**Choosing pressure to set the volume per atom of AlAs (wurtzite)**

The aim is to find the pressure at which AlAs (wurtzite) has a volume per atom of 22.79 Å³, to within 0.10 Å³. I use PBEsol in the unnamed plane-wave code. Runs are available at -2, -1, 0, 1.8, 4.2, 9, 18, 30, 45 and 60 GPa and at no other settings.

The first run, at 45 GPa, gives 16.54 Å³. The value so far is too low. Since pressure lowers the volume per atom, I moved to 30 GPa, which gives 17.81 Å³. That moved toward the target without reaching it. The next run is further on, at 18 GPa, and gives 19.20 Å³.

Fitting a straight line to the last two runs, I expect the target near -13.0 GPa. The run at -2 GPa, the nearest option, gives 23.52 Å³. Drawing a straight line through the last two results puts the target near 1.4 GPa. At 1.8 GPa, the nearest setting, I obtain 22.30 Å³. From a straight line through the last two points, the target lies at roughly 0.3 GPa. I use 0 GPa and get 22.83 Å³. This meets the target within the tolerance, which ends the search after six runs.